The aim is a volume per atom of 13.590 Å³ (tolerance 0.010 Å³) for ReW2O9 (P-3m1), to be reached by varying the biaxial strain in the (0001) plane. Calculations use PET-MAD-S 1.6 in UPET. No setting other than 0, +0.8, +1.6 and +2.4 % can be sampled.

The search begins at +2.4 %, with a result of 13.767 Å³. The value obtained so far is too high. It is known that stretching a crystal usually gives it more volume, so the search moves to +1.6 % and obtains 13.678 Å³. A linear estimate from the last two points places the target near +0.81 %. We run the closest setting, +0.8 %, and obtain 13.589 Å³. This lies within the tolerance, and the search ends after three runs.

For reference, each run is listed below in order of execution.

```
strain (%)  volume per atom (Å³)
2.4                       13.767
1.6                       13.678
0.8                       13.589
```